## Screening crystals of space group Pnma by maximum zone-centre phonon frequency without LO shift

Among 11 crystals of space group Pnma, we look for a crystal whose maximum zone-centre phonon frequency without LO shift equals 860.1 cm⁻¹ within 50.0 cm⁻¹. Each candidate is calculated in turn with PBEsol in VASP.

We collect the mean nearest-neighbour distance of the candidates, taken from earlier calculations, in the following table.

<table>
<tr><th>candidate</th><th>mean nearest-neighbour distance (Å)</th></tr>
<tr><td>NiSi</td><td>2.2645</td></tr>
<tr><td>PbBr2</td><td>2.9763</td></tr>
<tr><td>AlHO2</td><td>1.3682</td></tr>
<tr><td>YGaO3</td><td>2.0307</td></tr>
<tr><td>CaCO3</td><td>1.5111</td></tr>
<tr><td>HfWSi</td><td>2.5696</td></tr>
<tr><td>LiMgN</td><td>2.1020</td></tr>
<tr><td>CaTiO3</td><td>2.0269</td></tr>
<tr><td>PtGe</td><td>2.4867</td></tr>
<tr><td>LiO</td><td>1.7591</td></tr>
<tr><td>MgCuP</td><td>2.4479</td></tr>
</table>

Among crystals of space group Pnma, a larger mean nearest-neighbour distance mostly goes with a lower maximum zone-centre phonon frequency without LO shift in earlier results. We use this trend to choose the next candidate.

1. A first calculation for PtGe gives 252.2 cm⁻¹.
2. Being below the target, this points to a crystal with a smaller mean nearest-neighbour distance, and LiMgN, at 2.1020 Å, yields 610.3 cm⁻¹.
3. The straight line through the last two results meets the target at a mean nearest-neighbour distance of about 1.8336 Å, so LiO, with 1.7591 Å, comes next. It gives 876.0 cm⁻¹.

The result identifies this crystal as the one sought.